## The minimum direct gap across crystals that contain cadmium and the search for a target value

Among 14 crystals that contain cadmium, we look for a minimum direct gap of 1.0 eV, within 0.1 eV, and run HSE06 in VASP on one candidate at a time. The structures come from a prior relaxation with PBEsol.

For every candidate, we know the mean atomic mass in advance, as the table shows.

| candidate | mean atomic mass (u) |
|---|---|
| ZnCd2SeS2 (I-4m2) | 72.2 |
| CdSnPbS3 (P3m1) | 89.1 |
| ZnCdTeSe (P3m1) | 96.1 |
| Cd2HgSe3 (I-4m2) | 110.4 |
| BeCd3SeS3 (P3m1) | 65.2 |
| Cd3Hg2SeS4 (R3m) | 94.6 |
| Cd4PbTe4Se (R3m) | 124.6 |
| MgCdSe2 (P3m1) | 73.7 |
| Mg2Cd2HgS5 (R3m) | 63.4 |
| MgZnCd2O4 (P3m1) | 47.3 |
| Cd2SeS (Pmc2_1) | 84.0 |
| Zn3CdSe4 (P3m1) | 78.1 |
| Be4CdS5 (I-4m2) | 30.9 |
| Zn2Cd2TeSe3 (Pm) | 90.0 |

Earlier results for crystals that contain cadmium show that those with a higher mean atomic mass mostly have a smaller minimum direct gap. This guides the choice of candidates.

1. Our first calculation, on Zn2Cd2TeSe3, returns 1.8 eV.
2. The result exceeds the target. We therefore pick Cd2HgSe3, whose mean atomic mass is higher at 110.4 u, and obtain 0.9 eV.

This crystal is the one the search looks for, so it ends here.